### Adjusting biaxial strain in the (0001) plane to obtain a given strain normal to the plane for Si9SnC2 (P3)

For Si9SnC2 (P3), we seek the biaxial strain in the (0001) plane that brings the strain normal to the plane to 0.40 %, allowing a deviation of 0.07 %. The values come from GPAW 26.7.0 calculations with PBE. Calculations are available at -2, -1, +1 and +2 % and at no other settings.

At -2 %, the starting point, the result is 0.74 %.

It is known that a crystal that is stretched in a plane usually gets thinner across it. Given a value that is too high, the search turns to -1 %, where the result is 0.36 %. Here the result agrees with the target of 0.40 % to within the tolerance, and the search closes after two runs.